This search uses PBEsol+DMFT in w2dynamics to calculate the maximum instantaneous d-shell moment of 9 crystals that contain aluminium, one at a time, until one comes to 3.0 μB within 0.1 μB. The structures used here had been relaxed beforehand with a different method, r2SCAN. DMFT describes the paramagnet at 600 K.

Each candidate's maximum lasting d-shell moment is available from earlier work, summarised here:

| candidate | max. lasting moment of a d shell (μB) |
|---|---|
| Al4RuOs (Pmc2_1) | 0.1 |
| Mn4Al5Ni (P4/mmm) | 2.5 |
| TiAl3 (I4/mmm) | 0.2 |
| Al4Ni3Cu (Cmmm) | 0.0 |
| TiAl2Ru (F-43m) | 0.0 |
| AlNi (R-3m) | 0.0 |
| TiAlCo2 (P4/mmm) | 0.3 |
| Al4CoCu (C2/m) | 0.1 |
| Ti3AlN (Pm-3m) | 0.2 |

The choice is guided by a trend seen earlier for crystals that contain aluminium: those with a larger maximum lasting d-shell moment tend to have a larger maximum instantaneous d-shell moment.

The first candidate is Al4RuOs, with a maximum instantaneous d-shell moment of 1.4 μB. Too low, so the next pick has a larger maximum lasting d-shell moment. That is Mn4Al5Ni, at 2.5 μB, and it comes out at 3.0 μB. That matches 3.0 μB closely enough, so this crystal is the one.